### Matching a wanted band gap within crystals that contain cadmium

WC calculations in ABINIT, one candidate at a time, are used to find which of 14 crystals that contain cadmium has a band gap of 0.50 eV to within 0.06 eV. Structures were relaxed beforehand with r2SCAN. Each candidate's mean atomic mass is known in advance, as follows:

```
candidate,structure,mean atomic mass (u)
AlInCdTe4,I-4,109.2
CsCdBr3,cubic perovskite,97.0
CdHgTeS,P3m1,118.2
CsCdCl3,cubic perovskite,70.3
Cd5TeSe2S2,I-4m2,91.2
Cs2Cd2I5Br,I4/mmm,120.5
CsCdI3,cubic perovskite,125.2
ZnCdSeS,Pmm2,72.2
CsCd4P3,P4/mmm,84.4
BeCdSeS,Pmm2,58.1
YCdAu2,Heusler,148.8
MgCdSeS,Pmm2,61.9
CsCdIBr2,P4/mmm,106.4
CdPbTeSe,P3m1,131.5
```

Among crystals that contain cadmium, a higher mean atomic mass has mostly gone with a smaller band gap in earlier results. The search uses this to pick candidates.

1. The search starts at YCdAu2, which gives a band gap of 0.00 eV.
2. To bring the value up, CsCdI3 is chosen for its lower mean atomic mass (125.2 u). Result: 0.00 eV.
3. Too low, so a crystal with a lower mean atomic mass is next: CsCdBr3 (mean atomic mass 97.0 u). It gives 0.62 eV.
4. Drawing a straight line through the last two results gives about 102.5 u for the mean atomic mass. Of those left, CsCdIBr2 (106.4 u) is nearest: 0.15 eV.

Outcome of the search: no match. By the guiding rule and the data, the wanted mean atomic mass lies between 97.0 u and 106.4 u, and no untried candidate has a value between these two. Runs made: four runs. Closest value: 0.62 eV, for CsCdBr3.